Which strain along [111] under uniaxial stress brings the density of CoMo15 (Pm-3m) to 10.339 g/cm³ within 0.004 g/cm³? Runs with PBEsol in VASP answer this. The available settings are -0.75, 0, +0.75 and +1.5 %. No other settings can be run.

First run: 0 %, giving 10.311 g/cm³. Because stretching a crystal usually lowers its density, a result that is too low calls for a move toward -0.75 %. That run gives 10.338 g/cm³. This is within the tolerance, so the search ends.